Aim of these runs: find the thickness of a film with (110) faces at which the mean nearest-neighbour distance of YSc4N5 (I4/m) comes to 2.1560 Å within 0.0050 Å. Method: PET-MAD-S 1.6, program: UPET. My calculations are restricted to 5.1, 10.2, 15.3 and 20.4 Å, so the answer has to come from those runs.

The first setting I try is 10.2 Å. Result: 2.1215 Å.
Too low, and the direction is unknown after one run. Second run at 5.1 Å: 2.0625 Å.
Wrong direction. Next run at 15.3 Å, on the other side: 2.1576 Å.
That is within the tolerance, so I stop here after three runs.